The question considered here is which biaxial strain in the (0001) plane gives ZnCdSeS (P3m1) a strain normal to the plane of −1.644 %, to within 0.200 %. It is answered with PBE+D3(BJ) calculations carried out in GPAW. The set of settings at which calculations were possible is limited to -2.4, -1.2, +1.2 and +2.4 %.

The first calculation, at −2.4 %, gives 1.811 %. The search has so far produced a value that is too high. As a crystal that is stretched in a plane usually gets thinner across it, the next run is made at +1.2 %, which returns −0.889 %.

Drawing a straight line through the two most recent results suggests about +2.2 %. The run is therefore made at +2.4 %, the nearest available setting, and yields −1.766 %. This value meets the target of −1.644 % within the tolerance, so no further runs are required.